Finding the strain along [001] under uniaxial stress that gives Li2FeCuO4 (I-4m2) the mean nearest-neighbour distance we want

We want to find the strain along [001] under uniaxial stress at which Li2FeCuO4 (I-4m2) has a mean nearest-neighbour distance of 1.9390 Å, give or take 0.0007 Å. To get there, we run PBEsol in VASP. Keep in mind that the choices are -1.5, -1, -0.5 and 0 %. We can't do a run at any other setting.

Our first run is at −1.5 %, and it comes out at 1.9346 Å.
So far the result is too low. The physics helps here: stretching a crystal usually moves its atoms apart. Following that, we pick −1 %, which comes out at 1.9378 Å.
The last step helped but fell short. Going on to −0.5 %, we get 1.9412 Å.
At this point there's nothing left to try: −1 % and −0.5 % are neighbours, 1.9390 Å lies between their results, and both are outside the tolerance. The nearer one is −1 %, giving 1.9378 Å. A linear estimate places the target at about −0.82 %.